The quasiparticle mass enhancement of crystals that contain copper and a search for a chosen value

In this part I wanted to find out which of 12 crystals that contain copper has a quasiparticle mass enhancement of 2.60, within 0.06. I calculated the quasiparticle mass enhancement for one candidate at a time with PBEsol+DMFT in w2dynamics 1.1.5 on the bands of Quantum ESPRESSO 7.5. Before these calculations, I had relaxed the crystal structures with PBEsol. The DMFT results are for the paramagnetic state at 600 K.

For each candidate, the maximum instantaneous d-shell moment is known from earlier calculations, as shown in the following table.

\begin{tabular}{lr}
\hline
candidate & max. instantaneous moment of a d shell (μB) \\
\hline
CoCu5 (C2/m) & 1.61 \\
Ni2CuPt12 (I4/m) & 1.05 \\
CoCu (Amm2) & 1.66 \\
ZnCuS2 (P-4m2) & 0.52 \\
SrCuO2 (P4/mmm) & 0.75 \\
AlGaCo2Cu2Ru2 (P4mm) & 1.53 \\
CdCo6Cu2Si3 (Cmmm) & 1.35 \\
TiCu (Pmma) & 1.70 \\
LaCuO3 (cubic perovskite) & 0.94 \\
GaCoCuRu (P4mm) & 1.53 \\
CoCu3Pt4O8 (R-3m) & 1.17 \\
Co5Cu3 (R-3m) & 1.65 \\
\hline
\end{tabular}

For crystals that contain copper, earlier results suggest that the quasiparticle mass enhancement is mostly larger when the maximum instantaneous d-shell moment is larger. I used this rule to pick candidates.

1. My first calculation was for AlGaCo2Cu2Ru2, with a result of 1.65.
2. To bring the result up, I went to CoCu, which has a larger maximum instantaneous d-shell moment (1.66 μB). Its result was 2.83.
3. Using the last two results for a linear estimate, I expected the target at a maximum instantaneous d-shell moment of about 1.63 μB. Among the remaining crystals, CoCu5 with 1.61 μB was the nearest, and its result was 2.66.

This crystal matches the target of 2.60 within the tolerance, which ended my search.